**Locating the pressure at which GaBP2 (P-4m2) attains a given change in volume per atom**

We sought the pressure at which the change in volume per atom of GaBP2 (P-4m2) reaches −3.92 % to within 0.40 %, using PBEsol calculations in Quantum ESPRESSO. Runs are available at 5, 10, 15 and 20 GPa and at no other settings.

An initial calculation at 20 GPa returned −12.26 %. The result at the limiting setting was too low, which left a single direction open for the search. The value obtained with 15 GPa was −9.84 %.

A linear estimate based on the last two runs places the target near 2.8 GPa. We therefore calculated at 5 GPa, the closest available setting, and obtained −3.82 %. With this value inside the tolerance, the search was concluded.